Finding the share of Br replaced by Se that gives BeBr2 (Ibam) a target maximum gap near the Fermi level

Which share of Br replaced by Se brings the maximum gap near the Fermi level of BeBr2 (Ibam) to 4.06 eV, within 0.07 eV? Calculations with r2SCAN+rVV10 in VASP can answer this. Structural relaxation was carried out separately, with r2SCAN+D3(BJ), prior to these calculations. Please keep in mind that only 0, 5, 12.5 and 25 % can be computed. Intermediate settings are not accessible.

At 0 %, the calculation gives 5.87 eV. An extreme setting was used first, and the value it produced is too high. The remaining options are all on one side, so the next run is at 5 %, with the result 4.10 eV. With the result inside the tolerance, the search stops at this point.